## Data for SbAsN2 (single layer): band gap against biaxial strain in its plane

The biaxial strain in its plane at which the band gap of SbAsN2 (single layer) comes to 2.292 eV, within 0.005 eV, is sought. Calculations were performed with LAK in VASP. Relaxation of the crystal structures had been carried out with PBE in advance. No settings other than 0, +0.75, +1.5 and +2.25 % were considered in the calculations.

The first run, at 0 %, gives 2.349 eV. A value that was too high was obtained in the first run, which used one of the two extreme settings. The remaining candidates all lay on one side, and +0.75 % was taken next. The result was 2.328 eV. A linear estimate through the last two results gives about +2.04 %. The closest available setting, +2.25 %, is used next and yields 2.244 eV. By a linear estimate from the last two runs, the target lies at about +1.39 %. The run is made at the nearest available setting, +1.5 %, and gives 2.293 eV. This value lies within the tolerance, so the search was concluded after four runs.

The runs are summarized in the following table in the order in which they were made.

```
strain (%)  band gap (eV)
0                   2.349
0.75                2.328
2.25                2.244
1.5                 2.293
```